# Search for a specific mean nearest-neighbour distance among crystals of space group P-43m

Which of the 10 crystals of space group P-43m has a mean nearest-neighbour distance within 0.0200 Å of 2.5352 Å? I calculated the candidates in turn with LDA, using GPAW 26.7.0.

Below, the candidates are listed with their mean atomic mass, known in advance.

| candidate | mean atomic mass (u) |
|---|---|
| Mg4TeSe3 | 57.72 |
| Al3GaSb4 | 79.71 |
| AlB3P4 | 22.91 |
| TaCu3Te4 | 110.25 |
| VCu3S4 | 46.23 |
| Na2Zn3Te4 | 83.61 |
| Si3GeC4 | 25.62 |
| TaCu3Se4 | 85.93 |
| TaCu3S4 | 62.48 |
| Al4As3P | 45.46 |

For crystals of space group P-43m, previous results indicate that the mean atomic mass and the mean nearest-neighbour distance tend to rise together: where the mean atomic mass is higher, the mean nearest-neighbour distance is mostly larger as well. This informs the order of candidates.

For the first candidate, TaCu3S4, the mean nearest-neighbour distance comes out as 2.2995 Å. That is too low, so the next candidate should have a higher mean atomic mass: TaCu3Se4, at 85.93 u. It gave 2.3656 Å. Too low, so TaCu3Te4 was next, as its mean atomic mass of 110.25 u is higher. The result was 2.5562 Å. After three runs, the search has not found a suitable crystal. The results and the guiding rule place the wanted mean atomic mass between 85.93 u and 110.25 u, yet no candidate left to try lies in that interval. The nearest value came from TaCu3Te4, with 2.5562 Å.